### Band gap of BaTiO3 (Amm2) as a function of biaxial strain in the (001) plane

The aim is to find the biaxial strain in the (001) plane at which BaTiO3 (Amm2) has a band gap of 2.135 eV, within 0.005 eV. The band gap is calculated with PBEsol in FLEUR MaX-R8.1. The available settings are limited to -2.4, -1.2, 0, +1.2 and +2.4 %.

The first run, at +2.4 %, gives 2.184 eV.

Settings on only one side remain after the first run, at an extreme setting, returned a value that is too high. Running +1.2 % next gives 2.161 eV.

Drawing a straight line through the last two results gives about -0.2 % for the target. We use 0 %, the nearest available setting, and obtain 2.146 eV.

A linear estimate from the last two runs places the target near -0.9 %. The closest setting that can be run is -1.2 %, and it gives 2.119 eV.

None of the available settings gives a result within the tolerance. The target 2.135 eV lies between the results of the neighbours -1.2 % and 0 %. The closer one is 0 %, at 2.146 eV. A linear estimate places the target at about -0.5 %.

All runs from this section are summarized below in chronological order.

```
strain (%)  band gap (eV)
2.4                 2.184
1.2                 2.161
0                   2.146
-1.2                2.119
```